**Which of the films that contain silicon meets the minimum direct gap requirement**

The goal is a minimum direct gap of 2.2 eV, within 0.1 eV, and the candidates are 11 films that contain silicon. Calculations with PBE in CP2K are done for one candidate at a time.

For each candidate, the mean nearest-neighbour distance has been calculated before. These values are collected in the table below.

```
candidate          crystal structure                     film  mean nearest-neighbour distance (Å)
ZrSiO4(001)                   I4_1/a                    8.0 Å                                1.746
SnGeSiC(11-20)                  P3m1                    3.7 Å                                2.004
SiGeO4(010)                     Cmmm                    9.2 Å                                1.817
SiGe2Pb(11-20)                  P3m1                   10.4 Å                                2.511
TaSi2BiO8(100)                 I-4m2                   10.3 Å                                1.737
SrSiN2(010)                   P2_1/c                    7.3 Å                                1.905
SiO2(001)                          –    9 Å, O at the surface                                1.601
SiSn2C(11-20)                   P3m1                    7.8 Å                                2.282
Si2Ge2AsN3O2(100)                  –  10 Å, As at the surface                                1.759
BaSiN2(001)                     Cmce                    3.8 Å                                1.900
TiSiO4(100)                   Pmn2_1                    8.5 Å                                1.740
```

In earlier results for films that contain silicon, the mean nearest-neighbour distance and the minimum direct gap mostly move in opposite directions, so that a larger mean nearest-neighbour distance tends to mean a smaller minimum direct gap. The candidates are picked with this in mind.

A first calculation for SrSiN2(010) gives a minimum direct gap of 1.9 eV. Since the value is too low, the next choice is BaSiN2(001), with a smaller mean nearest-neighbour distance of 1.900 Å. The result is 1.3 eV. For BaSiN2(001), the value moved away from the target rather than toward it. The mean nearest-neighbour distance is therefore not all that counts, and the search goes on. Since the value is too low, the next choice is TaSi2BiO8(100), with a smaller mean nearest-neighbour distance of 1.737 Å. The result is 2.5 eV. A linear estimate puts the target at a mean nearest-neighbour distance of about 1.778 Å. Of the remaining crystals, Si2Ge2AsN3O2(100) comes closest with 1.759 Å, and its calculation gives 1.4 eV. This is too low, so the next candidate has a smaller mean nearest-neighbour distance: TiSiO4(100), whose mean nearest-neighbour distance is 1.740 Å. It gives 2.1 eV. The result lies within the tolerance, which makes this the crystal the search set out to find.